### Search over shear strain between [010] and [100] for a target mean nearest-neighbour distance in Ni3Pt (Cmmm)

This section describes a search for the shear strain between [010] and [100] that brings the mean nearest-neighbour distance of Ni3Pt (Cmmm) to 2.551 Å, within a tolerance of 0.002 Å. All runs used PBE in VASP. Runs could be performed only at 0, +1.5, +3 and +4.5 %.

The first run, at +1.5 %, gives 2.566 Å.

This is too high, and a single run does not show in which direction to move, so a second run was made at +4.5 %. It gives 2.539 Å.

A straight line through the last two runs reaches the target at about +3.2 %. The nearest available setting is +3 %, which gives 2.552 Å.

That result lies within the tolerance, so the search stops after three runs.